Finding a target volume per atom among crystals of two elements

Calculations with HSE06+D3 in VASP, done one candidate at a time, were used to find which of 10 crystals of two elements has a volume per atom of 24.031 Å³, within 0.500 Å³. Mean atomic mass is available for all candidates beforehand:

| candidate | mean atomic mass (u) |
|---|---|
| Sb2S3 (P-3m1) | 67.9 |
| GaSe (R3m) | 74.3 |
| GeCl3 (R-3) | 44.7 |
| CO2 (Pnma) | 14.7 |
| As2Se3 (Pnma) | 77.4 |
| HgSe (Pnma) | 139.8 |
| SbSe2 (C2/m) | 93.2 |
| P2S3 (P2_1/c) | 31.6 |
| SiF4 (C2/c) | 20.8 |
| SnS2 (CdI2 type) | 60.9 |

Earlier results for crystals of two elements show that those with a higher mean atomic mass mostly have a larger volume per atom. That guides the choice here.

The calculated volume per atom of GeCl3, the first candidate, is 33.041 Å³. That is above target. Next is SiF4, with a lower mean atomic mass of 20.8 u. Result: 15.087 Å³. A straight line through the last two results puts the target at a mean atomic mass of about 32.7 u. The closest remaining candidate is P2S3 (31.6 u), which gives 24.002 Å³. That is close enough to 24.031 Å³ to be within the tolerance, so this crystal is the one sought.